## Screening of crystals with the cubic Laves structure by density of states near the Fermi level

A crystal with a density of states near the Fermi level of 1.31 states/eV per atom (tolerance 0.04 states/eV per atom) is sought among 11 crystals with the cubic Laves structure. Each candidate is calculated in turn, using PBE in VASP 6.6.1. Values of volume per atom for the candidates are known from earlier calculations and are given in the following table.

<table>
<tr><th>candidate</th><th>volume per atom (Å³)</th></tr>
<tr><td>Hg2Bi</td><td>27.32</td></tr>
<tr><td>CaPd2</td><td>19.32</td></tr>
<tr><td>ZrV2</td><td>16.57</td></tr>
<tr><td>HfFe2</td><td>14.18</td></tr>
<tr><td>NaAg2</td><td>21.50</td></tr>
<tr><td>LuMn2</td><td>15.01</td></tr>
<tr><td>BaRh2</td><td>20.62</td></tr>
<tr><td>Ru2W</td><td>14.98</td></tr>
<tr><td>SrRh2</td><td>19.44</td></tr>
<tr><td>CaRh2</td><td>18.04</td></tr>
<tr><td>Co2Mo</td><td>12.09</td></tr>
</table>

The selection was guided by earlier results for crystals with the cubic Laves structure, according to which those with a larger volume per atom mostly have a lower density of states near the Fermi level. Hg2Bi is calculated first: 0.52 states/eV per atom. To raise the value, BaRh2 is calculated (volume per atom 20.62 Å³, smaller): 1.32 states/eV per atom. The crystal sought is therefore this one. No further candidates were examined.